The aim is to find the strain along [0001] under uniaxial stress at which GaAgO2 (R-3m) reaches a band gap of 0.860 eV, to within 0.008 eV. We use LDA calculations, run in VASP 6.6.1. The workflow supports runs at -0.8, 0, +0.8 and +1.6 % and at no other settings.

To begin with, we calculate at 0 % and get 0.806 eV. Too low so far. Since one run gives no direction, we add a run at +0.8 % and get 0.751 eV. A straight line through the last two runs reaches the target at about -0.79 %. The nearest available setting is -0.8 %, which gives 0.861 eV. With that, the result is within the tolerance and the search is done.

To keep things easy to follow, all runs are collected below in the order they were done.

```
strain (%)  band gap (eV)
0                   0.806
0.8                 0.751
-0.8                0.861
```